# Which of the crystals of space group I-42d that contain sulfur has the desired lattice parameter a?

The aim was to find, among 8 crystals of space group I-42d that contain sulfur, a crystal whose lattice parameter a is 5.9235 Å to within 0.0200 Å. Each candidate was calculated separately using MACE-MPA-0+D3(BJ) in MACE 0.3.16. The candidates and their known mean atomic masses are as follows.

```
candidate  mean atomic mass (u)
AlCuS2                    38.66
Lu2MgS4                   71.78
InAgS2                    71.70
AgGaS2                    60.43
AlAgS2                    49.74
SnS2                      60.94
CuInS2                    60.62
Ga2GeS                    61.03
```

For crystals of space group I-42d that contain sulfur, previous results indicate that the mean atomic mass and the lattice parameter a tend to rise together: where the mean atomic mass is higher, the lattice parameter a is mostly larger as well. This informs the order of candidates. The first candidate is AgGaS2, with a calculated lattice parameter a of 5.7711 Å. The value is too low. Moving to a higher mean atomic mass, the next candidate was Ga2GeS, with 61.03 u, and it gave 5.6520 Å. Contrary to the expected trend, Ga2GeS took the result further from the target. The mean atomic mass alone does not decide the outcome. Since the result is below the target, I chose a crystal with a higher mean atomic mass, namely InAgS2 (71.70 u), which gave 5.9101 Å. This crystal is therefore the one that was sought.